### How the biaxial strain in the (0001) plane controls the band gap of WS2 (R3m)

The question here is at which biaxial strain in the (0001) plane the band gap of WS2 (R3m) reaches 0.98 eV, within 0.01 eV, and we answer it with vdW-DF-C09 calculations in SIESTA. We're limited here, because the only settings available for a run are -3.6, -2.4, -1.2 and 0 %.

Beginning at -2.4 %, the result is 0.93 eV. The value falls short, and with only one point we don't know which way to go. A second run at -1.2 % gives 0.89 eV. From the last two runs, a straight line suggests about -3.9 %. So -3.6 % is next, being the nearest we have, and it comes out at 0.99 eV. So we have hit the target of 0.98 eV within the tolerance, and it took three runs in total.